This section determines, by PBE0@PBE calculations in GPAW, the thickness of a film with (11-20) faces that brings the band gap of LiBC (P6_3/mmc) to 2.405 eV within 0.040 eV. Before the calculations reported here, each structure was relaxed using PBE. Runs can be performed at 4.1, 5.5, 6.9 and 8.2 Å, and at no other setting.

At 6.9 Å the calculation yields 2.307 eV. Result below target, direction unknown. Second run at 5.5 Å: 1.990 eV.

The last step went the wrong way, so the next run is at 8.2 Å, on the other side. It gives 2.419 eV. With this result the target of 2.405 eV is reached within the tolerance, and the search stops.